The aim is to find a crystal among 9 point defects in crystals that contain boron whose defect formation energy is 6.738 eV, accurate to 0.400 eV. Candidates are run one at a time with SevenNet-l3i5+D3(BJ) in SevenNet. The outward shift of the neighbours of each candidate is already known from earlier calculations and is listed below.

| candidate | crystal structure | defect | mean outward shift of neighbours (Å) |
|---|---|---|---|
| NbBO4 | I4_1/amd | Nb vacancy, cell of 35 atoms | 0.088 |
| RbBF4 | Cmcm | Rb vacancy, cell of 35 atoms | 0.108 |
| BaCuB2O5 | C2 | O vacancy (site 1 of 3), cell of 26 atoms | −0.262 |
| K3Nb3B2O12 | P-62m | B vacancy, cell of 39 atoms | 0.245 |
| GaBP2 | R3m | Ga vacancy, cell of 27 atoms | −0.284 |
| B | R-3m | B vacancy (7-fold site), cell of 47 atoms | −0.003 |
| AlGaB4N6 | Pm | B vacancy (site 3 of 4), cell of 23 atoms | 0.151 |
| B6P | R-3m | B vacancy (next to 6 B), cell of 27 atoms | 0.024 |
| B5SbAs4 | R3m | B vacancy (site 3 of 5), cell of 29 atoms | −0.040 |

Previous results for point defects in crystals that contain boron point to a trend: a larger outward shift of the neighbours mostly comes with a higher defect formation energy. The search follows this trend.

A first calculation, for the Rb vacancy in RbBF4, yields a defect formation energy of 5.193 eV. The value falls short of the target, which points to a larger outward shift of the neighbours. The next candidate is the B vacancy in AlGaB4N6, with 0.151 Å, giving 6.558 eV. This crystal is the one sought, which ends the search after two runs.